We look for a substitution energy of 1.8 eV, within 0.2 eV, among 11 point defects in crystals that contain scandium. Each candidate is calculated separately. The method is PET-OMat-S, the program UPET 0.3.1.

For each candidate, earlier calculations provide the change in volume per atom. The following table collects them.

```
candidate	crystal structure	defect	change in volume (%)
ScAl2	cubic Laves	Hf-doped, cell of 24 atoms	-0.75
ScGa2InO6	P-3m1	Ge-doped, cell of 30 atoms	0.51
Sc7AlN8	Cmmm	Mg-doped, cell of 32 atoms	-0.31
YSc2InN4	I4/mmm	Pb-doped, cell of 32 atoms	2.30
Sc5GaN6	P-3m1	Ti-doped, cell of 48 atoms	-0.80
ScInTe2	R3m	Bi-doped, cell of 28 atoms	-0.20
ScS	rock salt	Bi-doped, cell of 54 atoms	2.97
ScHf3	P6_3/mmc	Y-doped, cell of 24 atoms	1.13
ScNi2	cubic Laves	Ta-doped, cell of 24 atoms	-0.77
YSc2AlN4	P2/m	Ga-doped, cell of 32 atoms	1.02
ScAlCl6	R-3	Hg-doped, cell of 32 atoms	5.04
```

Earlier results hold a useful hint for point defects in crystals that contain scandium. Those with a larger change in volume per atom tend to have a higher substitution energy. So the change in volume per atom guides the search.

The first candidate is Hg-doped ScAlCl6. Its substitution energy comes out as 4.6 eV. Too high. We need a smaller change in volume per atom, so we take Bi-doped ScS (2.97 %). It gives 4.8 eV. Against the rule of thumb, Bi-doped ScS takes us away from the target. The change in volume per atom is not the only factor. The search continues. Since the value is too high, Ge-doped ScGa2InO6 is calculated next for its smaller change in volume per atom of 0.51 %. The result is 1.4 eV. A linear estimate through the two most recent results gives a change in volume per atom of about 0.80 %. Of the candidates still available, Ga-doped YSc2AlN4 lies nearest at 1.02 %, and its result is 1.8 eV. That is close enough. Ga-doped YSc2AlN4 gives 1.8 eV, which matches the target of 1.8 eV.